This search runs through 8 crystals that contain ruthenium, one calculation at a time, until one has a maximum zone-centre phonon frequency without LO shift of 261.99 cm⁻¹, within 6.00 cm⁻¹. All calculations use PBEsol in VASP. To guide the choice, the table below gives the mean atomic mass of each candidate, which is known in advance.

| candidate | structure | mean atomic mass (u) |
|---|---|---|
| AlNiRu2 | F-43m | 72.0 |
| LuRu | CsCl type | 138.0 |
| TiRu2Mo | P4/mmm | 86.5 |
| HfRuSi | half-Heusler | 102.5 |
| NiCuIrRu | P4mm | 103.9 |
| TaAl2Ru3 | P4/mmm | 89.7 |
| TiAl2Ru | Heusler | 50.7 |
| Ru2Si | P-62m | 76.7 |

Previous results for crystals that contain ruthenium point to a pattern. Those with a higher mean atomic mass tend to have a lower maximum zone-centre phonon frequency without LO shift, and this pattern steers the search. First in line is TiAl2Ru, with a result of 346.20 cm⁻¹. This is too high, so the next candidate should have a higher mean atomic mass: AlNiRu2, with 72.0 u. It gives 305.26 cm⁻¹. A straight line through the last two results puts the target at a mean atomic mass of about 94.5 u. Of the candidates left, TaAl2Ru3 comes nearest (89.7 u), and it gives 377.80 cm⁻¹. Contrary to what the mean atomic mass suggested, TaAl2Ru3 takes the result further from the target. The rule of thumb has its limits, and we carry on. To bring the value down toward the target, we take NiCuIrRu, with a higher mean atomic mass of 103.9 u. Its result is 265.07 cm⁻¹. The target of 261.99 cm⁻¹ has now been reached closely enough, and this crystal ends the search after four runs.